### Screening crystals of space group P6/mmm by mean nearest-neighbour distance

This search looked for a mean nearest-neighbour distance of 1.645 Å, within 0.030 Å, among 12 crystals of space group P6/mmm. The mean nearest-neighbour distance was computed candidate by candidate with PBE in ABINIT 10.8.3.

The mean atomic mass of each candidate was already known and is listed below.

| candidate | mean atomic mass (u) |
|---|---|
| LuNi5 | 78 |
| Ti | 48 |
| YB2 | 37 |
| NbB2 | 38 |
| HfB2 | 67 |
| RbC8 | 20 |
| Si2Sn | 58 |
| WO3 | 58 |
| LuTi5 | 69 |
| LuB2 | 66 |
| VB2 | 24 |
| Nb | 93 |

Earlier results for crystals of space group P6/mmm showed that those with a higher mean atomic mass mostly had a larger mean nearest-neighbour distance. This trend guided the choice of candidates.

First, VB2 was calculated. Its mean nearest-neighbour distance came out as 1.919 Å.

Since the value exceeded the target, RbC8 was chosen for its lower mean atomic mass of 20 u. Its result was 1.637 Å.

This crystal met the target, so the search stopped here.